Suppose we want a crystal with a band gap of 3.289 eV, give or take 0.200 eV, among 10 crystals of space group R3m that contain oxygen. We calculate the band gap of the candidates one by one with LDA, using Quantum ESPRESSO. Before starting, it helps to look at the volume per atom of the candidates, which earlier calculations have already provided.

| candidate | volume per atom (Å³) |
|---|---|
| ScZnGaO4 | 10.9 |
| ZnAlGaO4 | 10.0 |
| CaHfO2F2 | 11.6 |
| ZnCdO2 | 13.3 |
| BaTiO3 | 12.3 |
| CaSnO3 | 12.9 |
| AlGaO3 | 9.3 |
| AlInO3 | 10.6 |
| RuAsO3 | 12.4 |
| Al2O3 | 8.9 |

To choose among the candidates, we relied on a trend seen in earlier results for crystals of space group R3m that contain oxygen: a larger volume per atom mostly goes with a smaller band gap.

We start with ZnAlGaO4. Its band gap is 2.077 eV. Since we are below the target, we look for a smaller volume per atom. For Al2O3 it is 8.9 Å³, and the result is 4.295 eV. If the result changes linearly with the volume per atom through the last two points, the target lies at about 9.4 Å³. We therefore take AlGaO3, whose volume per atom of 9.3 Å³ is the closest left, and get 3.207 eV. With this result the crystal meets the requirement, and the search stops.